The goal is to find, among 11 crystals that contain arsenic, a crystal whose formation energy is -0.123 eV/atom to within 0.020 eV/atom. The formation energy was computed with PBEsol+D3 in GPAW 26.7.0, candidate by candidate. These are the volume per atom values from earlier calculations, one per candidate:

| candidate | structure | volume per atom (Å³) |
|---|---|---|
| Li4Mg4Bi3As | P-43m | 23.360 |
| Ga3As2P | I-4m2 | 21.828 |
| MgSiAs2 | P3m1 | 23.341 |
| AlGa2As3 | Cc | 22.637 |
| CaCuAs | P6_3/mmc | 18.708 |
| MgPbAs2 | P3m1 | 28.003 |
| Al2Ga4As3P3 | P1 | 21.418 |
| AlIn2AsP2 | Imm2 | 23.969 |
| AlGa2As2P | Imm2 | 21.804 |
| MgGeAs2 | P3m1 | 24.485 |
| Li4Mg4BiAs3 | P-43m | 20.369 |

Among crystals that contain arsenic, the earlier data show volume per atom and formation energy mostly rising together: a larger volume per atom usually means a higher formation energy. The choice of candidates follows that.

Starting with MgPbAs2, the calculated formation energy is -0.082 eV/atom.

Too high. Moving to a smaller volume per atom, the next candidate is MgGeAs2 (24.485 Å³), which gives -0.119 eV/atom.

This one meets the target of -0.123 eV/atom, so the search ends here after two runs.